The question is at which strain along [001] under uniaxial stress the mean nearest-neighbour distance of Sr2TiNbO6 (P4/mmm) equals 2.1297 Å, to within 0.0010 Å. It is answered by PET-OMAD-S calculations carried out in UPET. Runs are available only at the following settings: -2, -1, 0, +1 and +2 %.

First run: setting 0 %, result 2.1208 Å. Because stretching a crystal usually moves its atoms apart, and the value obtained so far is too low, the search moves to +2 %. This run gives 2.1303 Å. The result agrees with the target of 2.1297 Å within the tolerance. The search is complete after two runs. Between the calculated points, 2.1297 Å would be reached near +1.87 %, as obtained by interpolation.